Question: which of the 8 crystals of space group I4mm has a longitudinal speed of sound of 5.29 km/s, within 0.10 km/s? The longitudinal speed of sound is calculated with MACE-MPA-0 in MACE, one candidate at a time. The table lists the mean nearest-neighbour distance of each candidate as obtained in earlier calculations.

```
candidate  mean nearest-neighbour distance (Å)
ZrNbWN3                                 2.1532
Zr2VCN2                                 2.1574
YZnPt                                   2.8706
Hf3VCN3                                 2.2225
BaSrIrO4                                2.1901
NiPt3Si4                                2.3987
Zr2NbCN2                                2.2301
TiNb2CN2                                2.1325
```

In earlier results for crystals of space group I4mm, the longitudinal speed of sound is mostly lower where the mean nearest-neighbour distance is larger. This is used to select among the candidates.

First candidate: Zr2VCN2, with a longitudinal speed of sound of 7.95 km/s. Since the last result is too high, the next candidate has a larger mean nearest-neighbour distance: NiPt3Si4, at 2.3987 Å, giving 5.01 km/s. Since the last result is too low, the next candidate has a smaller mean nearest-neighbour distance: Zr2NbCN2, at 2.2301 Å, giving 7.83 km/s. The search stops here with no crystal found for the target of 5.29 km/s. By the rule of the search and the results so far, the mean nearest-neighbour distance must lie between 2.2301 Å and 2.3987 Å, but every untried candidate lies outside this range. The closest result was that of NiPt3Si4, 5.01 km/s. Total: three runs.